The question was which of 12 crystals of three elements comes to a band gap of 0.9 eV, within 0.1 eV. I calculated the band gap one candidate at a time with rev-vdW-DF2 in VASP. The geometries come from an earlier relaxation with r2SCAN+D3(BJ), not from these calculations.

The table below lists the mean atomic mass of each candidate, which was already known.

<table>
<tr><th>candidate</th><th>mean atomic mass (u)</th></tr>
<tr><td>WTeS (R3m)</td><td>114.5</td></tr>
<tr><td>ZrHf3Se8 (P-1)</td><td>104.9</td></tr>
<tr><td>SnSeS (Cm)</td><td>76.6</td></tr>
<tr><td>Sn3Se5S (Cm)</td><td>87.0</td></tr>
<tr><td>AlB3N4 (Imm2)</td><td>14.4</td></tr>
<tr><td>WMoS4 (P-6m2)</td><td>68.0</td></tr>
<tr><td>ZrHfS4 (C2/m)</td><td>66.3</td></tr>
<tr><td>Sn3SeS5 (R3)</td><td>66.2</td></tr>
<tr><td>C4S3N5 (P-1)</td><td>17.9</td></tr>
<tr><td>TiPtSe4 (P2/m)</td><td>93.1</td></tr>
<tr><td>ZrHf3Se8 (P2/m)</td><td>104.9</td></tr>
<tr><td>H5C9Cl (P-1)</td><td>9.9</td></tr>
</table>

Among crystals of three elements, a higher mean atomic mass has mostly gone with a smaller band gap in earlier results, which helped decide which candidate to try.

My first choice was ZrHf3Se8 (P2/m), and its band gap turned out to be 0.4 eV. This was too low, which called for a lower mean atomic mass. I chose WMoS4 at 68.0 u, and the result was 0.9 eV. That matches 0.9 eV, so this crystal is the one the search was after.